This entry documents a search for the share of Sn replaced by Sr at which SnTe (rock salt) attains a band gap of 0.406 eV (tolerance 0.080 eV), using PBEsol in VASP. Calculations are available only at the following settings: 0, 50, 75 and 100 %.

Starting at 0 %, the value obtained is 0.000 eV.

A value that is too low at the outermost setting leaves only one direction open. This was the outcome of the first run, and the search continued with 50 %, which gave 0.400 eV.

The search therefore ends, having required two runs in total.